# Li (bcc): dependence of the Poisson's ratio on share of Li replaced by Na

Target: a Poisson's ratio of 0.3541 (tolerance 0.0010) for Li (bcc), adjusted through the share of Li replaced by Na. Method: PBEsol, VASP. Within this data set, the setting takes the values 0, 25, 75 and 100 % only.

The first run, at 0 %, gives 0.3624.

A value that is too high at the very end of the range leaves only the settings on one side to be tried, and the search accordingly moved to 75 %, where the result was 0.3458.

A straight line through the last two runs reaches the target at about 37 %. The nearest available setting is 25 %, which gives 0.3548.

With this result inside the tolerance, the search is complete. It required three runs.